Which share of Zn replaced by Cd brings the lattice parameter a of ZnS (zinc blende) to 5.402 Å, within 0.020 Å, can be answered with Stillinger-Weber calculations in LAMMPS 22 Jul 2025, and that is what was done here. Keep in mind that the available settings are limited to 0, 25, 50, 75 and 100 %.

The search begins at 50 %, which gives 5.618 Å.

The value is above the target. With only one run there is no way to know which direction helps, so a second calculation at 75 % follows and yields 5.732 Å.

From a straight line through the last two runs, the target should be met at around 3 %. The closest setting is 0 %, and it gives 5.406 Å.

That falls within the tolerance, so no further runs are needed.